The question was at which strain along [0001] under uniaxial stress the band gap of FeAgC2O6 (R-3) reaches 0.79 eV, to within 0.01 eV. I've tried to answer it with r2SCAN calculations in the unnamed code. The structures had already been relaxed with PBE before any of these calculations. We can run at -3, -2, -1 and 0 %, but not at anything in between or beyond those.

At 0 %, the starting point, the result was 0.92 eV.

The first run used a setting at one end of the range, and its result was too high. That leaves only the settings on one side, so I tried -1 % next, which gave 0.87 eV.

Going by a straight line through the two most recent runs, the target should lie near -2.6 %. I used the nearest available setting, -3 %, which gave 0.79 eV.

That falls within the tolerance, so no further runs were needed.

Below is a summary of each run mentioned above, kept in the order I ran them.

```
strain (%)  band gap (eV)
0                    0.92
-1                   0.87
-3                   0.79
```